We determine the biaxial strain in the (10-10) plane at which the density of TaMoS4 (P-3m1) reaches 6.375 g/cm³ to within 0.020 g/cm³, using PBE+D3(BJ) calculations performed with VASP 6.6.1. In the present work, only the settings -1.6, -0.8, 0, +0.8 and +1.6 % were accessible to calculation.

The search starts at 0 % and returns 6.211 g/cm³.

The current value is too low. As stretching a crystal usually lowers its density, the appropriate next setting is -0.8 %, for which the calculation returned 6.295 g/cm³.

From a linear estimate through the last two points, the target is expected near -1.56 %. We therefore run at -1.6 %, the closest available setting, and obtain 6.381 g/cm³.

The value thus meets the target of 6.375 g/cm³ within the stated tolerance, and the search ends here after three runs.

All runs described above are collected in the table below, in chronological order.

| strain (%) | density (g/cm³) |
|---|---|
| 0 | 6.211 |
| -0.8 | 6.295 |
| -1.6 | 6.381 |